Which of 14 crystals that contain lead has an elastic constant C33 of 125.44 GPa, within 7.00 GPa? This is answered by calculating the elastic constant C33 of one candidate at a time, with PET-OMAD-S in UPET. Listed below is the volume per atom for each candidate, known from calculations carried out earlier.

| candidate | volume per atom (Å³) |
|---|---|
| PdPtPbSb (P3m1) | 21.0 |
| Si3Pb2C5 (R3m) | 13.2 |
| SiSn3Pb6 (R3m) | 36.9 |
| Be2Pb2As3P (R3m) | 22.4 |
| Ni3Pb2O2 (R-3m) | 15.5 |
| Ge5SnPb4 (I-4) | 31.0 |
| Ge2SnPb2C (I-4m2) | 25.8 |
| TiPbN2 (P4/nmm) | 14.0 |
| PtPbTeSe (P4/mmm) | 23.9 |
| Pb3TeSe2 (P-3m1) | 30.0 |
| Ge2SnPb (R3m) | 30.1 |
| MoPbO4 (I4_1/a) | 14.7 |
| Ag2SnPbTe4 (I-4) | 35.7 |
| CdPbSe2 (P3m1) | 32.9 |

Among crystals that contain lead, earlier results suggest that the elastic constant C33 mostly falls as the volume per atom rises. The search uses this to choose the next candidate.

1. TiPbN2 is calculated first, with a result of 218.01 GPa.
2. To bring the result down, the search picks a crystal with a larger volume per atom: Be2Pb2As3P (22.4 Å³). It gives 122.68 GPa.

This crystal meets the target of 125.44 GPa, which ends the search.